At which biaxial strain in the (0001) plane does WS2 (P6_3/mmc) have a minimum direct gap of 2.221 eV, within 0.040 eV? Calculations with r2SCAN in Quantum ESPRESSO 7.5 provide the answer. These calculations start from structures relaxed with PBE+D3(BJ), not with the method used for the properties themselves. Runs exist for -3, -1.5, 0, +1.5 and +3 % and for no other settings, so the question has to be answered on this grid.

The search begins at 0 %, where the value is 1.923 eV. That is too low, and a single run does not show which way to move, so a second run follows at +3 %. It gives 1.558 eV.

A straight line through the last two runs reaches the target at about −2.4 %. The nearest setting available is −3 %, which gives 2.349 eV. The linear estimate from the last two runs is about −2.0 %. The nearest available setting is −1.5 %, and there the value is 2.140 eV. The search therefore ends without a setting that reaches the target within the tolerance. The results for −3 % and −1.5 %, which sit next to each other in the range, bracket the target of 2.221 eV, but both lie outside the tolerance. The best we can report is −1.5 %, with 2.140 eV, and a linear interpolation places the target at roughly −2.1 %.